Among 9 crystals of two elements, a crystal with a band gap of 1.8 eV, within 0.1 eV, is sought. Candidates are calculated one after the other with r2SCAN+D3(BJ) in GPAW.

For each candidate, the formation energy has been determined in earlier calculations. These values are collected in the table below.

| candidate | structure | formation energy (eV/atom) |
|---|---|---|
| AsS | wurtzite | 0.3945 |
| AsS | NiAs type | 0.2922 |
| HfBr4 | P2/c | -1.8215 |
| InS | P-6m2 | -0.7675 |
| LiCl | I4/mmm | -2.0475 |
| ZrSe2 | P4_2/nmc | -1.3121 |
| BiS2 | P6_3/mmc | -0.0202 |
| AlAs | rock salt | -0.2756 |
| Se3Cl2 | P2_1/c | -0.2573 |

For crystals of two elements, it is known from earlier results that a higher formation energy mostly goes with a smaller band gap. Candidates are chosen with this in mind.

A first calculation was made for LiCl, giving 6.4 eV.

The last result lies above the target, which points to a crystal with a higher formation energy. Se3Cl2, at -0.2573 eV/atom, produces 1.8 eV.

The target of 1.8 eV is met by this crystal, so the search is ended here.